Au2Pb (cubic Laves), strain normal to the plane. Want 2.47 %, within 0.20 %. Will scan biaxial strain in the (001) plane. EAM calculations in LAMMPS. We can compute at -1.6, -0.8, +0.8 and +1.6 % and at no other settings.

Run 1, at +0.8 %, gives -1.12 %. Value too low at this point. A crystal that is stretched in a plane usually gets thinner across it, so we try -0.8 % next. The run gives 1.16 %.

By a straight line through the last two points, the target lies at about -1.72 %. The run at -1.6 %, the closest setting available, gives 2.37 %. This is within the tolerance of the target. The search ends.